This search looks for the biaxial strain in the (001) plane at which the Fermi velocity of ZnNiCu2 (P4/mmm) comes to 6.71 ×10⁵ m/s, within 0.01 ×10⁵ m/s. Each run uses r2SCAN in the unnamed plane-wave code. Only the values -1, 0, +1 and +2 % can be sampled in the calculations.

We start at 0 %. The result is 6.58 ×10⁵ m/s. This is too low. One run does not show which way to go, so a second run is made at +1 %. It gives 6.71 ×10⁵ m/s. This result lies close enough to the target of 6.71 ×10⁵ m/s. The search stops after two runs.